From 8 films with (11-20) faces that contain carbon, find one with a minimum direct gap of 0.23 eV, to within 0.03 eV. Candidates are calculated singly with PBEsol in VASP 6.6.1. Given data: the mean nearest-neighbour distance of every candidate, taken from earlier calculations.

```
candidate           crystal structure                    film  mean nearest-neighbour distance (Å)
Cs2PtC2(11-20)                  P-3m1                  11.2 Å                                2.136
SrMg4PbC2O2(11-20)                  –  8 Å, Pb at the surface                                2.114
TaSi2C3(11-20)                   P3m1                   6.3 Å                                1.857
Si7C(11-20)                       R3m                   3.7 Å                                2.101
NbSi3C4(11-20)                    R3m                   6.3 Å                                1.844
Rb4PdPtC4(11-20)                P-3m1                   8.0 Å                                2.077
Na2PdC2(11-20)                  P-3m1                   4.5 Å                                1.870
Sc2CS(11-20)                     P3m1                   5.6 Å                                2.149
```

Since earlier results for films with (11-20) faces that contain carbon mostly pair a larger mean nearest-neighbour distance with a larger minimum direct gap, this trend directs the search. The search begins with Rb4PdPtC4(11-20), which gives 0.77 eV. Since the value is too high, the search moves to a smaller mean nearest-neighbour distance. The choice is Na2PdC2(11-20) (1.870 Å), which gives 1.24 eV. Against the rule of thumb, Na2PdC2(11-20) moved the value away from the target. The mean nearest-neighbour distance alone does not decide, and the search goes on. To bring the value down, NbSi3C4(11-20) is taken next, since its mean nearest-neighbour distance is smaller (1.844 Å). The result is 0.25 eV. That matches the target of 0.23 eV, and the search stops after three runs.